Using MACE-MPA-0 in MACE, we work through 9 crystals of four elements, one at a time, in search of a formation energy of −0.67 eV/atom within 0.09 eV/atom.

For each candidate, the volume per atom is already known from earlier calculations:

| candidate | volume per atom (Å³) |
|---|---|
| Ce2AlRuO6 (P4/mmm) | 11.6 |
| SrNbAsO6 (P312) | 14.1 |
| Ta2NiPtSi2 (P2_1/m) | 14.3 |
| Al2Cd3HgPd2 (Pm) | 19.5 |
| BaMnPbSb (Imm2) | 32.3 |
| InAgSeS (I2_12_12_1) | 27.2 |
| Fe3Ni2AgPt6 (C2/m) | 14.3 |
| LiAgBi2O6 (R32) | 13.6 |
| ZrTiMoN3 (I4mm) | 10.9 |

The choice follows a trend from earlier results for crystals of four elements: where the volume per atom is larger, the formation energy is mostly higher as well.

We calculate ZrTiMoN3 first and obtain −1.25 eV/atom.

The value falls short of the target, so we move to Ta2NiPtSi2, whose volume per atom of 14.3 Å³ is larger. It gives −0.72 eV/atom.

With this value within the tolerance, the search has found its crystal after two runs.